# Selecting a crystal with a prescribed elastic constant C44 from crystals of space group P4/nmm that contain sulfur

The search covers 9 crystals of space group P4/nmm that contain sulfur and seeks an elastic constant C44 of 14.43 GPa, within 1.00 GPa. The elastic constant C44 of each candidate is calculated separately with PBEsol in VASP 6.6.1.

The formation energy of the candidates, as obtained in earlier calculations, is summarised in the following table.

| candidate | formation energy (eV/atom) |
|---|---|
| RbAgS | -0.608 |
| NaCuS | -0.654 |
| CsLiS | -1.233 |
| CsKS | -1.066 |
| BaCuSF | -2.115 |
| ZrSiS | -1.343 |
| RbKS | -1.023 |
| BaAgSF | -2.085 |
| RbLiS | -1.227 |

Within crystals of space group P4/nmm that contain sulfur, earlier results link a higher formation energy to a smaller value of elastic constant C44 in most cases. The candidates are chosen accordingly. Starting with CsKS, the elastic constant C44 is found to be 6.21 GPa. The result lies below the target. The search therefore moves to CsLiS, whose formation energy is lower at -1.233 eV/atom, and obtains 14.82 GPa. This crystal matches the target 14.43 GPa, so the search stops here after two runs.